# A search among crystals of three elements for a crystal with a given minimum direct gap

Which of 11 crystals of three elements has a minimum direct gap of 1.0 eV, within 0.1 eV? We calculate the minimum direct gap one candidate at a time with LDA in CP2K 2026.2. All structures had previously been relaxed with r2SCAN+rVV10, a different method from the one used for the properties.

For each candidate, the mean atomic mass is already available, as shown in the following table.

\begin{tabular}{lr}
\hline
candidate & mean atomic mass (u) \\
\hline
Ga2Ge2O5 (P-3m1) & 40.5 \\
Sc2Ge2O5 (P-3m1) & 35.0 \\
GaBN2 (Aem2) & 27.1 \\
AlB2N3 (Cm) & 15.1 \\
ZnPbSe2 (P-6m2) & 107.6 \\
InBN2 (Pmm2) & 38.4 \\
Mo4Te5S3 (Cm) & 93.2 \\
Y2Ge2O5 (P-3m1) & 44.8 \\
AlBN2 (P-6m2) & 16.5 \\
InB2N3 (Cmcm) & 29.7 \\
Sc2Ge2Te5 (P-3m1) & 97.0 \\
\hline
\end{tabular}

The choice of candidates was guided by earlier results for crystals of three elements, in which a higher mean atomic mass mostly came with a smaller minimum direct gap.

The first calculation, for AlB2N3, yields 2.9 eV.

Since the result lies above the target, we turn to a crystal with a higher mean atomic mass, namely Mo4Te5S3 (93.2 u), which yields 0.3 eV.

To raise the result, we choose a crystal with a lower mean atomic mass, Y2Ge2O5 at 44.8 u, which gives 0.8 eV.

From the last two results, a linear estimate suggests a mean atomic mass of about 25.4 u. Among the remaining crystals, GaBN2 (27.1 u) lies nearest and gives 3.3 eV.

The straight line through the last two points reaches the target at a mean atomic mass near 43.4 u, and Ga2Ge2O5, whose mean atomic mass of 40.5 u is closest among those left, yields 1.0 eV.

This crystal therefore meets the target of 1.0 eV, which completes the search after five runs.